Among 14 crystals that contain oxygen, we seek a minimum direct gap of 5.45 eV, allowing a deviation of 0.20 eV. Calculations with PBEsol+D3(BJ) in GPAW 26.7.0 proceed one candidate at a time.

The following table gives, for every candidate, the formation energy known from earlier calculations.

| candidate | structure | formation energy (eV/atom) |
|---|---|---|
| CdSnO2 | I4mm | -1.24 |
| KBa2BrO6 | Fm-3m | -1.55 |
| Li2MgGeO4 | C2/m | -2.28 |
| Ba2NaBrO6 | Fm-3m | -1.60 |
| CO2 | Fd-3m | -0.40 |
| SiO2 | Fd-3m | -2.74 |
| AlHO2 | Pnnm | -2.40 |
| SnO2 | Fd-3m | -1.21 |
| Ba2LiBrO6 | Fm-3m | -1.62 |
| AlInCu2O4 | P2/m | -1.55 |
| AlHO2 | Pnma | -2.42 |
| Li2ZnGeO4 | C2/m | -1.91 |
| ZnSnO2 | I4mm | -1.36 |
| AlHO2 | Pmmn | -2.34 |

The choice of the next candidate follows a trend seen in earlier results for crystals that contain oxygen: a higher formation energy mostly comes with a smaller minimum direct gap.

The first candidate is SnO2, and its minimum direct gap comes out as 1.74 eV. Too low a value calls for a lower formation energy. With -2.34 eV/atom, AlHO2 (Pmmn) fits, and its calculation yields 5.33 eV. This crystal matches the target 5.45 eV and ends the search after two runs.